Finding a desired density among crystals of two elements

We look among 14 crystals of two elements for one with a density of 2.7 g/cm³, within 0.2 g/cm³. The density is calculated for one candidate at a time, with PET-OMat-S+D3(BJ) in UPET. The known mean atomic masses of the candidates are as follows.

```json
[
  {"candidate": "AuBr", "structure": "P4_2/ncm", "mean atomic mass (u)": 138.44},
  {"candidate": "CsF", "structure": "P6_3/mmc", "mean atomic mass (u)": 75.95},
  {"candidate": "HgSe", "structure": "P6_3mc", "mean atomic mass (u)": 139.78},
  {"candidate": "InF3", "structure": "R-3c", "mean atomic mass (u)": 42.95},
  {"candidate": "SnO2", "structure": "Pccn", "mean atomic mass (u)": 50.24},
  {"candidate": "B6O", "structure": "R-3m", "mean atomic mass (u)": 11.55},
  {"candidate": "BiCl3", "structure": "P-3", "mean atomic mass (u)": 78.83},
  {"candidate": "HgSe", "structure": "Pnma", "mean atomic mass (u)": 139.78},
  {"candidate": "TeO2", "structure": "Pmc2_1", "mean atomic mass (u)": 53.20},
  {"candidate": "Lu2O3", "structure": "P-3m1", "mean atomic mass (u)": 79.59},
  {"candidate": "CsBr", "structure": "rock salt", "mean atomic mass (u)": 106.41},
  {"candidate": "BiBr3", "structure": "C2/m", "mean atomic mass (u)": 112.17},
  {"candidate": "CO2", "structure": "Pa-3", "mean atomic mass (u)": 14.67},
  {"candidate": "CdI2", "structure": "P3m1", "mean atomic mass (u)": 122.07}
]
```

Earlier results for crystals of two elements show that a higher mean atomic mass mostly goes with a higher density. This guides the choice.

The search begins with CsF, which gives 3.8 g/cm³.

Too high, so a crystal with a lower mean atomic mass is tried: SnO2, at 50.24 u, which gives 4.5 g/cm³.

For SnO2, the value went the wrong way. The mean atomic mass alone does not decide the result. We continue. Since the value is too high, we try B6O. Its mean atomic mass of 11.55 u is lower. The result is 2.6 g/cm³.

This crystal matches the target of 2.7 g/cm³. No further candidates are needed.